Among 11 films that contain oxygen, we looked for one with a band gap of 3.886 eV, within 0.200 eV. The band gap was calculated with PBEsol in GPAW 26.7.0, candidate by candidate.

The table shows the mean nearest-neighbour distance of the candidates, as found in earlier calculations.

| candidate | crystal structure | film | mean nearest-neighbour distance (Å) |
|---|---|---|---|
| VO2(100) | – | 11 Å, O at the surface | 1.85 |
| KClO4(001) | Pnma | 7.3 Å | 1.69 |
| ZnO(110) | rock salt | 4.5 Å | 2.08 |
| ZrO2(110) | I4_1/amd | 5.7 Å | 1.95 |
| Sc2TaNbO8(001) | Immm | 3.4 Å | 2.00 |
| TiO2(001) | C2/m | 18.8 Å | 1.85 |
| Sc2Si2O7(110) | C2/m | 5.1 Å | 1.71 |
| KTlO(010) | C2/m | 3.6 Å | 2.43 |
| NbWO4(010) | Cmmm | 10.6 Å | 1.95 |
| Ge3Sn3S4O8(010) | – | 7 Å, S at the surface | 1.98 |
| Al4SiO8(001) | C2/m | 22.1 Å | 1.78 |

Earlier results for films that contain oxygen showed a pattern. Those with a larger mean nearest-neighbour distance mostly had a smaller band gap. This guided the choice.

A first calculation on VO2(100) gave a band gap of 0.000 eV. Too low. The next candidate needed a smaller mean nearest-neighbour distance. Sc2Si2O7(110) had 1.71 Å and gave 3.727 eV. That was within the tolerance, so this crystal was the one sought. No more crystals were tried.